### Finding the right pressure for a chosen volume per atom in TiSnPb2O6 (Fm-3m)

We look for the pressure that gives TiSnPb2O6 (Fm-3m) a volume per atom of 12.74 Å³, within 0.02 Å³. Each run is an r2SCAN calculation in the unnamed plane-wave code. Runs were possible at a fixed set of settings only. These were 0, 1.5, 3, 4.5 and 6 GPa.

At 6 GPa, the calculation gives 12.46 Å³. The search tries 4.5 GPa next and gets 12.55 Å³. The reason for this choice is simple. The value was too low, and pressure lowers the volume per atom. A straight line through the last two runs hits the target at about 1.3 GPa. The nearest available setting is 1.5 GPa. It gives 12.75 Å³. This is close enough to the target of 12.74 Å³. The search stops after three runs.